**Search over pressure for a target lattice parameter b of Zr2HfTiO8 (Amm2)**

Target: a lattice parameter b of 7.04 Å for Zr2HfTiO8 (Amm2), within 0.01 Å. Parameter: pressure. Method: PBE in VASP. Runs are limited to 0, 4, 8, 12 and 16 GPa.

The first run, at 12 GPa, gives 7.01 Å. Pressure usually shortens the lattice parameters, and the value so far is too low. The next run accordingly uses 4 GPa and yields 7.08 Å. A linear estimate from the last two points puts the target near 8.6 GPa. The run at 8 GPa, the closest available setting, gives 7.04 Å. Result: 8 GPa, with 7.04 Å. The target of 7.04 Å is met after three runs.

The table below gives the complete sequence of runs.

```
pressure (GPa)  b (Å)
12               7.01
4                7.08
8                7.04
```